# Crystals of two elements screened by refractive index

Calculations with PBE+D3(BJ) in the unnamed code are used to find which of 14 crystals of two elements has a refractive index of 1.506. Candidates are taken one by one, and a deviation of up to 0.060 is accepted.

Known values of the minimum direct gap, from earlier calculations, are listed for each candidate below.

\begin{tabular}{lrr}
\hline
candidate & structure & minimum direct gap (eV) \\
\hline
GeF4 & I4/mmm & 4.2 \\
HfS2 & CdI2 type & 1.8 \\
WS2 & P6\_3/mmc & 1.8 \\
CdCl2 & fluorite & 2.5 \\
KF & rock salt & 6.2 \\
SiS2 & Ibam & 3.0 \\
GaS & P6\_3mc & 1.6 \\
PF5 & I4/m & 6.0 \\
MgCl2 & R-3m & 5.6 \\
TiF4 & I4/mmm & 3.1 \\
NbF5 & I4/m & 4.5 \\
ZrCl4 & C2/c & 3.5 \\
SnCl4 & C2/c & 2.2 \\
AsCl5 & P2\_1/c & 1.5 \\
\hline
\end{tabular}

Previous results for crystals of two elements suggest a link: a larger minimum direct gap mostly comes with a lower refractive index. The choice of candidates follows this. PF5 is calculated first. The result is 1.381. The result is below the target. A crystal with a smaller minimum direct gap is next, NbF5 at 4.5 eV, and it gives 1.536. This crystal is the one that was looked for, and the search ends after two runs.